We want to find the pressure at which Al2Ru (I4/mmm) has a maximum zone-centre phonon frequency without LO shift of 459.2 cm⁻¹, give or take 3.0 cm⁻¹. To find it, we run PET-OMat-S calculations in UPET. The available settings are limited to 0, 5, 10, 15 and 20 GPa.

We start at 0 GPa and get 433.4 cm⁻¹.
The first run already used a setting at one end of the range, and its result came out too low. That leaves only the settings on one side, so the next run uses 5 GPa, which gives 450.1 cm⁻¹.
A linear estimate from the last two runs points to about 7.7 GPa. The nearest setting we can use is 10 GPa, and it gives 465.2 cm⁻¹.
Neither 5 GPa nor 10 GPa, which are neighbours among the settings, gives a result within the tolerance, although the target of 459.2 cm⁻¹ lies between their results. The closest is 10 GPa, with 465.2 cm⁻¹. A straight line between the two points reaches the target at about 8.0 GPa.